Which of the 10 films that contain selenium has an ionisation energy of 5.934 eV, within 0.050 eV? We calculate the ionisation energy of one candidate after another with PBEsol in the unnamed code. Earlier calculations provide the mean nearest-neighbour distance for each of the candidates, which we collect in the table below.

| candidate | crystal structure | film | mean nearest-neighbour distance (Å) |
|---|---|---|---|
| Pb5Te2Se2S(010) | R3m | 8.8 Å | 2.8567 |
| Pb2TeSe(001) | C2/m | 7.3 Å | 2.9378 |
| ZnSe(11-20) | R3m | 8.0 Å | 2.3843 |
| MgZn4SeS4(11-20) | R3m | 5.8 Å | 2.2934 |
| Mg2ZnCdSe4(100) | I-42m | 11.8 Å | 2.4473 |
| Zn5TeSe4(100) | I-4m2 | 6.1 Å | 2.4189 |
| Ag3PSe4(100) | Pmn2_1 | 7.8 Å | 2.3466 |
| SrAlGaSe4(101) | P4/nbm | 12.0 Å | 2.4657 |
| CdPbSeS(11-20) | R3m | 6.3 Å | 2.5940 |
| ZnCdHg4Se6(010) | Cm | 6.4 Å | 2.5358 |

Within films that contain selenium, those with a larger mean nearest-neighbour distance have in earlier results mostly shown a lower ionisation energy, so the mean nearest-neighbour distance serves as a guide when choosing among the candidates.

ZnSe(11-20) is calculated first, and its ionisation energy is 5.768 eV. The value is too low. A smaller mean nearest-neighbour distance should help, so we take Ag3PSe4(100), whose mean nearest-neighbour distance is 2.3466 Å, and obtain 5.420 eV. The result for Ag3PSe4(100) does not follow the expected trend and lies further from the target. So the mean nearest-neighbour distance is not all that counts, and the search goes on. Since the result is below the target, we turn to a crystal with a smaller mean nearest-neighbour distance, namely MgZn4SeS4(11-20) (2.2934 Å). It gives 5.904 eV. The search is thus finished after three runs, since this crystal is the one we set out to find.